# Density of Si3Ge (P3m1) as a function of biaxial strain in the (0001) plane

The task is to determine the biaxial strain in the (0001) plane at which the density of Si3Ge (P3m1) reaches 3.032 g/cm³, within 0.010 g/cm³. This is addressed by calculations with PBEsol in Quantum ESPRESSO 7.5. Calculations are available only at the following settings: -2.4, -1.2, 0, +1.2 and +2.4 %.

The search begins at -2.4 %, which gives 3.291 g/cm³. At this stage the result is too high. It is known that stretching a crystal usually lowers its density. The search therefore moves to -1.2 %, where the value is 3.226 g/cm³. Using a linear estimate from the last two runs, the target lies at about +2.4 %. The nearest available setting, +2.4 %, gives 3.038 g/cm³. The result agrees with the target of 3.032 g/cm³ within the tolerance, so no further runs are needed.